### A search among crystals that contain carbon for a given elastic constant C11

Among 11 crystals that contain carbon, a crystal is sought whose elastic constant C11 is 357 GPa, to within 20 GPa. For this purpose the elastic constant C11 is calculated candidate by candidate with PBEsol using VASP.

From earlier calculations, the volume per atom is known for each of the candidates. The table below gives these values.

\begin{tabular}{lr}
\hline
candidate & volume per atom (Å³) \\
\hline
GeCS4 (I-4) & 19.04 \\
TaMo2CN2 (P-6m2) & 10.24 \\
SiCO4 (F-43m) & 13.38 \\
ZnCo3C (Pm-3m) & 10.01 \\
Cs2PtC2 (P-3m1) & 28.22 \\
SiGe2C (P-4m2) & 16.28 \\
NbWC2 (P4/mmm) & 10.60 \\
ZrSiC2 (P3m1) & 13.18 \\
Si7SnC8 (F-43m) & 10.98 \\
HfSi4C5 (I-4) & 11.29 \\
LiHgC12 (P6/mmm) & 11.99 \\
\hline
\end{tabular}

Earlier results for crystals that contain carbon show that those with a larger volume per atom mostly have a lower elastic constant C11. This is used to guide the choice of candidates.

The calculation is first performed for Cs2PtC2, yielding an elastic constant C11 of 36 GPa.

Since the value falls short of the target, a candidate with a smaller volume per atom is chosen, namely GeCS4 (19.04 Å³). The calculation yields 66 GPa.

A crystal with a smaller volume per atom is needed because the last value is too low. The choice falls on HfSi4C5 (volume per atom 11.29 Å³), which gives 319 GPa.

If the last two results are joined by a straight line, the target corresponds to a volume per atom of about 10.13 Å³. Among the remaining crystals, TaMo2CN2, at 10.24 Å³, lies nearest. It yields 682 GPa.

A crystal with a larger volume per atom is needed because the last value is too high. The choice falls on Si7SnC8 (volume per atom 10.98 Å³), which gives 356 GPa.

The target of 357 GPa is met within the tolerance, and the search among the crystals ends here.